# Selection of a crystal by Debye temperature among crystals that contain lanthanum

Which of 13 crystals that contain lanthanum has a Debye temperature of 381.36 K within 10.00 K? Candidates are calculated one after the other with SevenNet-0 in SevenNet. Values of volume per atom for each candidate, from earlier calculations, are listed below.

<table>
<tr><th>candidate</th><th>structure</th><th>volume per atom (Å³)</th></tr>
<tr><td>LaLuCO</td><td>R3m</td><td>16.6</td></tr>
<tr><td>LaY2AlO6</td><td>Cmc2_1</td><td>14.2</td></tr>
<tr><td>La2RuBiO6</td><td>R3</td><td>15.3</td></tr>
<tr><td>La2VCuS6</td><td>Fm-3m</td><td>19.6</td></tr>
<tr><td>LaFeGe</td><td>P-62m</td><td>20.7</td></tr>
<tr><td>La2LuAlO6</td><td>C2/m</td><td>12.9</td></tr>
<tr><td>La2PdPtBi2</td><td>R3m</td><td>28.3</td></tr>
<tr><td>LaLuO3</td><td>Imma</td><td>14.9</td></tr>
<tr><td>CaLaBi</td><td>I4/mmm</td><td>33.6</td></tr>
<tr><td>LaSbO4</td><td>Cmc2_1</td><td>14.1</td></tr>
<tr><td>KLaSn2O6</td><td>P4/mmm</td><td>13.8</td></tr>
<tr><td>La2SnPbO6</td><td>R-3</td><td>16.5</td></tr>
<tr><td>Sr3LaBi2</td><td>Immm</td><td>39.2</td></tr>
</table>

The selection uses a trend from earlier results for crystals that contain lanthanum: where the volume per atom is larger, the Debye temperature is mostly lower. LaSbO4 is calculated first and gives 423.46 K. Above target. Next is LaLuCO, with a larger volume per atom (16.6 Å³). Result: 269.35 K. A straight line through the last two results puts the target at a volume per atom of about 14.8 Å³. Of the remaining candidates, LaLuO3 comes nearest (14.9 Å³), and it gives 375.24 K. The target is reached with LaLuO3 (375.24 K), after three runs.